## The pressure required for a chosen volume per atom in Ca2PI (R-3m)

We wish to determine the pressure for which Ca2PI (R-3m) has a volume per atom of 28.4 Å³, allowing a tolerance of 0.2 Å³. Each trial is a calculation with PET-OMat-S, carried out in UPET. The search is restricted to the settings at which runs can be performed, namely 0, 2, 4 and 8 GPa.

At 0 GPa, the initial run gives 30.0 Å³. We know from physics that pressure lowers the volume per atom. With the present value too high, the appropriate next setting is 4 GPa, and the calculation there gives 27.2 Å³. From a linear estimate based on the last two runs, the target should be reached at about 2.3 GPa. The run at 2 GPa, the nearest possible setting, gives 28.4 Å³. This agrees with the target within the tolerance, and the search concludes.